Among 11 crystals of space group Pmm2 that contain oxygen, one with a formation energy of −1.560 eV/atom is wanted, to within 0.040 eV/atom. The formation energy is obtained for each candidate in turn with PBE+U, using VASP 6.6.1.

Values of the volume per atom for all candidates, obtained in earlier calculations, are collected in the table below.

| candidate | volume per atom (Å³) |
|---|---|
| Sr2LaNi3O7 | 13.64 |
| Fe9Ni3O16 | 11.14 |
| La3GdCl4O4 | 19.37 |
| ZrV4Pb5O15 | 14.72 |
| ZrMn4Pb5O15 | 13.21 |
| BaFe7O9 | 12.12 |
| Mg5ZrCr4O15 | 12.85 |
| Sr2YNi3O7 | 12.93 |
| Sr2LuNi3O7 | 12.77 |
| Sr3Cr2InO8 | 13.34 |
| Sr3Mn2SbO8 | 13.63 |

Previous work on crystals of space group Pmm2 that contain oxygen shows that a larger volume per atom usually goes with a lower formation energy. Within crystals of space group Pmm2 that contain oxygen, this serves as a guide when choosing which candidate to calculate.

The search starts with La3GdCl4O4, which gives −3.584 eV/atom.

That falls short, so the next candidate is Fe9Ni3O16, with a smaller volume per atom of 11.14 Å³. The calculation gives −1.561 eV/atom.

Being within the tolerance, this crystal satisfies the search, and no further candidates are examined.